# Setting the maximum atomic spin moment of Fe2CoNi (P4/mmm) by biaxial strain in the (110) plane

The aim is the biaxial strain in the (110) plane at which the maximum atomic spin moment of Fe2CoNi (P4/mmm) comes to 2.574 μB, within 0.004 μB. The runs use PBEsol in VASP 6.6.1. Calculations are available only at -4.5, -3, -1.5 and 0 %.

The first run, at -3 %, gives 2.608 μB.

One run cannot show the direction for a value above the target. A run at -4.5 % is added and gives 2.573 μB. This matches the target within the tolerance. The search ends here, after two runs.